Adjusting the pressure to set the lattice parameter c of WO3 (P6/mmm)

Using SevenNet-0 in SevenNet, we look for the pressure that gives WO3 (P6/mmm) a lattice parameter c of 3.8323 Å, within 0.0050 Å. For this question the available settings are 0, 5, 10, 15 and 20 GPa, and the answer must be drawn from among them.

The first run, at 0 GPa, gives 3.8610 Å. The value so far is too high. Since pressure usually shortens the lattice parameters, the next setting lies on the side that corrects this, and it is 5 GPa. It gives 3.8306 Å. That is within the tolerance, and the search stops here. Between the runs, interpolation puts the point where the value is exactly 3.8323 Å at about 4.72 GPa.